You want to know what share of Sn replaced by Ge brings the lattice parameter c of Si5Sn3 (Cm) to 6.867 Å, give or take 0.010 Å. I find out with PBE in VASP 6.6.1. I can run the calculations at 0, 33.3, 66.7, 83.3 and 100 % and at no other settings.

At 33.3 %, the first run comes out at 7.102 Å. That is too high, and one run does not tell me which way to go, so I make a second run at 0 %. It gives 7.242 Å. Going by a straight line through the last two points, the target lies at about 89 %. So I take 83.3 %, the nearest setting, which gives 6.896 Å. Since the last step goes the right way without getting there, I try 100 %, further on, and get 6.829 Å. Although 6.867 Å falls between the results for the neighbouring settings 83.3 % and 100 %, neither of them comes within the tolerance, so the search ends without a match. Of the two, 83.3 % comes closest with 6.896 Å, and interpolating linearly between them puts the target near 91 %.